## Volume per atom of Sc2AlN3 (Immm) as a function of strain along [001] under uniaxial stress

We want to know the strain along [001] under uniaxial stress at which Sc2AlN3 (Immm) has a volume per atom of 10.64 Å³, to within 0.01 Å³. The runs below were done with PBE in VASP. Calculations are available only at the following settings: -0.5, 0, +0.5 and +1 %.

We start at 0 %, which gives 10.60 Å³. We know that stretching a crystal usually gives it more volume. With the value too low, the next run uses +1 % and gives 10.67 Å³.

A straight line through the last two runs reaches the target at about +0.57 %. The nearest setting available is +0.5 %, which gives 10.64 Å³. This is within the tolerance, so the search stops here.